Which of 13 crystals of space group P6_3/mmc has a maximum zone-centre phonon frequency without LO shift of 325 cm⁻¹, within 20 cm⁻¹? We answer this by calculating the maximum zone-centre phonon frequency without LO shift with MACE-MPA-0 in MACE 0.3.16, one candidate after the other. The table below lists the volume per atom of every candidate, as known from earlier calculations.

```
candidate	volume per atom (Å³)
CsTaCl3	27.820
CsLiTe2	42.445
Ta3CrC2	13.009
Ga2W	16.413
GaInO3	12.009
ScHfSi	18.541
Li9Si4	15.231
CuAg2Sn3	22.490
Na2MgSn	27.568
YGaO3	12.778
ScInO2	14.783
Na2Pt	21.479
Li9Pb4	20.543
```

The search is guided by a trend seen in earlier results for crystals of space group P6_3/mmc. Those with a larger volume per atom mostly have a lower maximum zone-centre phonon frequency without LO shift. Our first calculation, for GaInO3, gives a maximum zone-centre phonon frequency without LO shift of 615 cm⁻¹. That is too high, so the next candidate has a larger volume per atom: Na2MgSn, with 27.568 Å³. It gives 215 cm⁻¹. From a straight line through the last two points, the target should lie near a volume per atom of 23.289 Å³. Among the remaining candidates, CuAg2Sn3 (22.490 Å³) is closest, and it yields 167 cm⁻¹. Here the rule of thumb fails: the result for CuAg2Sn3 lies further from the target. The volume per atom is only part of the picture, and the search continues. Since the value is too low, we pick Li9Si4, whose volume per atom is smaller at 15.231 Å³. The calculation gives 477 cm⁻¹. Drawing a straight line through the last two results, we expect the target near a volume per atom of 18.790 Å³. The closest remaining candidate is ScHfSi at 18.541 Å³, which gives 308 cm⁻¹. Its result is within the tolerance, so the search stops here with this crystal as the answer.